The density of states near the Fermi level of NiPdPtRu3 (Pmm2) is to be brought to 1.56 states/eV per atom, within 0.01 states/eV per atom, by adjusting the biaxial strain in the (001) plane. Each run is a PBE calculation in GPAW 26.7.0. Results can be obtained at -1, 0, +1 and +2 % and at no other setting.

At 0 %, the starting point, the result is 1.53 states/eV per atom.

The result lies below the target. To learn which way to go, a second calculation is made at -1 %, giving 1.48 states/eV per atom.

Linear estimation from the last two runs suggests +0.6 %. Taking the nearest available setting, +1 %, one obtains 1.56 states/eV per atom.

This falls within the tolerance of the target, so the search ends.